# Searching crystals that contain caesium for a target minimum direct gap

The minimum direct gap of 10 crystals that contain caesium is not yet known. One with 8.681 eV, within 0.200 eV, is wanted. They are calculated one at a time with PBE0@PBE in GPAW. All calculations start from structures relaxed with PBEsol.

For all candidates the mean atomic mass is known in advance.

```
candidate,mean atomic mass (u)
CsNbF6 (R-3),42.5
CsAuSe (Cmcm),136.3
CsBr (rock salt),106.4
Cs5Br2Cl3 (Cmmm),93.1
CsAgCl2 (Cmcm),77.9
CsI (CsCl type),129.9
Cs2LiBiBr6 (Fm-3m),96.1
CsNaF2 (R-3m),48.5
CsRbSnCl6 (F-43m),61.1
Cs2HgF4 (I4/mmm),77.5
```

Earlier results on crystals that contain caesium give a trend. Where the mean atomic mass is higher, the minimum direct gap is mostly smaller. The choice of candidate follows it.

The search starts with CsNbF6, whose minimum direct gap is 9.094 eV. Since this exceeds the target, the search moves to a higher mean atomic mass. CsNaF2 has 48.5 u and gives 8.642 eV. Its value meets the target of 8.681 eV. This is the crystal that was looked for.